Pd5Si3Ge2 (C2/m): lattice parameter c against pressure

We search for the pressure that brings the lattice parameter c of Pd5Si3Ge2 (C2/m) to 6.6359 Å. The tolerance is 0.0050 Å. All runs use PET-OMAD-S in UPET. The settings available for runs are 0, 2, 4 and 6 GPa, and no others.

First run: at 0 GPa, the value is 6.7050 Å. So far the result is too high. Since pressure usually shortens the lattice parameters, the next run uses 2 GPa. The result is 6.6685 Å. The last two runs, joined by a straight line, hit the target near 3.8 GPa. The closest available setting is 4 GPa, which gives 6.6334 Å. The result lies within the tolerance. No further runs are needed.